Runs with PBEsol in VASP 6.6.1 are made on 12 crystals of space group I-42m, one candidate at a time, to find one with a band gap of 3.282 eV to within 0.100 eV. For each candidate, the volume per atom from previous calculations is listed below.

```
candidate   volume per atom (Å³)
La2ZrPbO6                   16.3
Ga2HgS4                     21.9
Al3InAs4                    24.1
LiLaTi2O6                   11.1
Au2HgGeS4                   22.3
ZrHf2TiO8                   10.7
CdAg2SiS4                   21.6
Zr2HfGeO8                   10.8
K2AlInTe4                   32.3
CsAg2SbTe4                  36.0
Cs3VO4                      25.0
ZnIn2SnSb4                  32.9
```

For crystals of space group I-42m, earlier data show a smaller band gap mostly accompanying a larger volume per atom. That trend informs which candidate comes next.

The calculation for La2ZrPbO6, the first candidate, gives 1.256 eV. As the result is below the target, the next candidate should have a smaller volume per atom. ZrHf2TiO8, at 10.7 Å³, comes out at 3.349 eV. That matches the target of 3.282 eV. Search closed after two runs.